# A search over crystals that contain tantalum for a chosen value of mean nearest-neighbour distance

To find a mean nearest-neighbour distance of 1.9688 Å, within 0.0300 Å, among 12 crystals that contain tantalum, we calculate the mean nearest-neighbour distance of single candidates in turn, with PBE+SOC in the unnamed code. We start from the mean atomic mass of the candidates, known in advance and given in the following table.

| candidate | structure | mean atomic mass (u) |
|---|---|---|
| TaSi2 | I4/mmm | 79 |
| TaW | Cmmm | 182 |
| TaMo2N3 | P-6m2 | 69 |
| TaNb | Cmmm | 137 |
| TaMo2N3 | P-3m1 | 69 |
| TaMo2N3 | P6_3/mmc | 69 |
| TaC | rock salt | 96 |
| TaMo | Cmmm | 138 |
| TaRe | Cmmm | 184 |
| TaGe | I-4m2 | 127 |
| TaN | wurtzite | 97 |
| TaSiC2 | P6_3mc | 58 |

For crystals that contain tantalum, earlier results suggest that mean atomic mass and mean nearest-neighbour distance mostly rise together. A candidate with a higher mean atomic mass is therefore likely to have a larger mean nearest-neighbour distance, and we choose accordingly. Starting with TaC, we obtain 2.2369 Å. Since we are above the target, we choose a crystal with a lower mean atomic mass. TaSiC2, at 58 u, gives 1.9688 Å. This crystal meets the requirement, which completes the search.